Picking a crystal by its minimum direct gap among films that contain oxygen

Which of these 13 films that contain oxygen has a minimum direct gap of 5.834 eV, within 0.200 eV? We'll check them one by one, using PBEsol in the unnamed code. We already know the mean nearest-neighbour distance of each candidate from earlier calculations. Here they are.

| candidate | crystal structure | film | mean nearest-neighbour distance (Å) |
|---|---|---|---|
| Zn2SiO4(010) | Pbam | 4.7 Å | 1.8163 |
| KAg2AsO4(100) | I-42m | 14.7 Å | 1.9724 |
| SrSO3(010) | P2_1/m | 7.9 Å | 1.7323 |
| InCuO2(11-20) | R-3m | 6.6 Å | 1.8894 |
| SiGeO4(110) | I4_1md | 6.5 Å | 1.7635 |
| Li2SO4(100) | P2_1/c | 8.1 Å | 1.6060 |
| TaAlO4(010) | Pbcn | 11.3 Å | 1.8369 |
| Lu4S5O(100) | C2 | 9.8 Å | 2.3621 |
| Pb3O4(100) | Pbam | 17.0 Å | 2.2282 |
| La2MgHfO6(11-20) | R-3 | 8.6 Å | 2.0784 |
| GaInO3(0001) | R-3 | 4.7 Å | 1.9922 |
| ThHfSi2O8(100) | I-4m2 | 10.3 Å | 1.7314 |
| Ba3Lu2O6(101) | I4/mmm | 4.2 Å | 2.2178 |

Earlier results for films that contain oxygen show a pattern. Those with a larger mean nearest-neighbour distance mostly have a smaller minimum direct gap. We use that to pick the next candidate.

For SrSO3(010), the minimum direct gap is 3.973 eV. That's our starting point.

That's below the target. We go for a smaller mean nearest-neighbour distance: Li2SO4(100), with 1.6060 Å. Result: 5.948 eV.

So the answer is Li2SO4(100), with 5.948 eV. We needed two runs to get there.